The task was to find which of 8 crystals of space group R3m had a minimum direct gap of 1.89 eV, within 0.05 eV. The minimum direct gap was calculated with mBEEF in VASP for one candidate at a time. The calculations started from crystal structures that had been relaxed with r2SCAN. Before the search, the mean atomic mass of every candidate was already known. The values are listed here.

```
candidate   mean atomic mass (u)
Mg2Cd2TeS3                  62.2
GaInCdO4                    51.6
Zn2Cd2TeS3                  72.4
MgGaInO4                    39.0
InGaZnO4                    44.8
In4CdP4Se                   77.5
Zn5Cd2S7                    55.4
Zn5Cd2Te7                  103.2
```

Earlier results for crystals of space group R3m showed that those with a higher mean atomic mass mostly had a smaller minimum direct gap, and this guided the choice of candidates. The search began with GaInCdO4. Its minimum direct gap was calculated as 1.32 eV. Since the value was too low, the next candidate had a lower mean atomic mass. This was MgGaInO4, with a mean atomic mass of 39.0 u, and it gave 2.96 eV. A linear estimate from the last two results placed the target near a mean atomic mass of 47.2 u. The closest remaining candidate was InGaZnO4 (44.8 u), which gave 1.88 eV. This was the crystal we had been looking for, and the search ended there.